I looked for a crystal among 10 crystals that contain oxygen with a band gap of 6.5 eV, within 0.3 eV, calculating the band gap for one candidate at a time with r2SCAN in VASP. Prior to these calculations, the crystal structures were relaxed with PBE. The table below gives the known mean atomic mass for every candidate.

```
candidate   structure  mean atomic mass (u)
LaH3O3         P6_3/m                  27.1
La2GePbO6        I4/m                  65.4
SiO2         I4_1/amd                  20.0
Mg2Zn3O5         R-3m                  32.5
ZrHfNb2O8          Pm                  48.6
WGeO4          P4/mmm                  53.4
ZrTiSiSnO8        P-1                  34.5
HfTiW2O8         Pmmm                  60.2
ReMoTeO9         Amm2                  46.1
CO2              C2/c                  14.7
```

For crystals that contain oxygen, earlier calculations show that the band gap mostly falls as the mean atomic mass rises: a higher mean atomic mass usually comes with a smaller band gap. This guided my choice.

The first candidate is ZrTiSiSnO8, whose band gap comes out as 2.0 eV.

To raise the result, I turned to CO2, which has a lower mean atomic mass of 14.7 u. Its result is 7.6 eV.

Drawing a straight line through the two most recent results gives a mean atomic mass of roughly 18.6 u. I therefore calculated SiO2 (20.0 u), the nearest candidate left, and obtained 6.7 eV.

The search therefore ends here, with this crystal as the one sought.